To find the share of Zn replaced by Ag that gives Zn (Cmcm) a mean nearest-neighbour distance of 2.727 Å within 0.010 Å, I ran PET-MAD-S 1.6 calculations in UPET. We can only run the calculations at 25, 50, 75 and 100 %.

The first setting is 75 %. The result is 2.790 Å.
This is above the target, and the direction is not yet known. A second run at 25 % gives 2.701 Å.
A straight line through the last two runs reaches the target at about 40 %. The nearest available setting is 50 %, which gives 2.726 Å.
That is within the tolerance of the target, so the search ends here.